We sought which of 9 crystals of two elements has a density of states near the Fermi level of 0.661 states/eV per atom, within 0.010 states/eV per atom, calculating the density of states near the Fermi level one candidate at a time with revPBE in SIESTA 5.4.2. All calculations were carried out on structures that had been relaxed beforehand using r2SCAN.

The following table lists the mean atomic mass, already known, for each of the candidates.

\begin{tabular}{lrr}
\hline
candidate & structure & mean atomic mass (u) \\
\hline
ZrPt & Cmcm & 143 \\
ZrSi & Cmcm & 60 \\
HfTi3 & P6\_3/mmc & 81 \\
TiSi & Pnma & 38 \\
HfMo2 & cubic Laves & 123 \\
TaC2 & P6/mmm & 68 \\
ZrNi & Cmcm & 75 \\
TaB2 & P6/mmm & 68 \\
TaP2 & P6/mmm & 81 \\
\hline
\end{tabular}

Since earlier results for crystals of two elements show that a higher mean atomic mass mostly goes with a higher density of states near the Fermi level, the candidates are chosen with this in mind.

Calculated first, HfTi3 has a density of states near the Fermi level of 1.063 states/eV per atom.

With the result above the target, we turned to TiSi, whose mean atomic mass of 38 u is lower, and found 0.309 states/eV per atom.

A linear estimate from the last two results places the target near a mean atomic mass of 58 u. The closest remaining candidate is ZrSi, with 60 u. It gives 0.277 states/eV per atom.

The value for ZrSi departs further from the target, against the expected trend, so the mean atomic mass is evidently not the only factor. Since the result falls short of the target, we moved to a higher mean atomic mass and calculated ZrNi (75 u), obtaining 0.666 states/eV per atom.

With this result, the search has found the crystal it was looking for, after four runs.